Task: among 11 crystals that contain silver, find one with a band gap of 1.6 eV, within 0.1 eV. Each candidate is calculated in turn with PBEsol in FLEUR MaX-R8.1. The crystal structures were relaxed beforehand with a different method, HSE06. The candidates and their known mean atomic mass are listed here.

```
candidate   structure  mean atomic mass (u)
InAgGeSe4         I-4                 87.31
Mg2InAgSe4      I-42m                 73.40
ScAgS2        P-42_1m                 54.24
In2AgAuS4         I-4                 82.84
GaAgTe2         I-42d                108.20
AlAgTe2          P3m1                 97.51
AlGa2Ag3S6       P31m                 56.87
InAgSe2         I-42d                 95.16
AlAgSe2          R-3m                 73.20
BaAgSeF        P4/nmm                 85.79
AlAgO2       P6_3/mmc                 41.71
```

For crystals that contain silver, those with a higher mean atomic mass mostly have a smaller band gap. This guides the choice.

1. We begin with AlGa2Ag3S6 and get 1.0 eV.
2. This is too low, so we need a lower mean atomic mass. AlAgO2 has 41.71 u. Its result is 1.5 eV.

This crystal fits. The search stops here.